Among 13 crystals of space group R3 that contain sulfur, the aim was to find one whose mean nearest-neighbour distance is 2.4002 Å, give or take 0.0090 Å. Each candidate was calculated in turn with r2SCAN, using VASP 6.6.1. The table below lists each candidate together with its mean atomic mass, known beforehand.

| candidate | mean atomic mass (u) |
|---|---|
| Hg6Se5S | 135.87 |
| AlIn3S6 | 56.38 |
| ScAl2GaS6 | 36.10 |
| Zn3Se2S | 64.36 |
| Ag3SCl | 78.22 |
| Co4Se3S5 | 52.75 |
| Zn3SeS2 | 56.54 |
| Hg3SeS2 | 124.14 |
| Cd3SeS2 | 80.05 |
| AlGa3S6 | 42.85 |
| Zn5CdSe4S2 | 68.28 |
| Pd4Se5S3 | 76.39 |
| Ag6SbPS6 | 70.88 |

Among crystals of space group R3 that contain sulfur, a higher mean atomic mass usually goes with a larger mean nearest-neighbour distance, at least in earlier results. That steered which candidates I picked. For Cd3SeS2, the first candidate, the mean nearest-neighbour distance came out as 2.5646 Å. That is too high, so the next candidate had a lower mean atomic mass: ScAl2GaS6, at 36.10 u. It gave 2.4020 Å. This crystal fits the target, so no further candidates needed checking.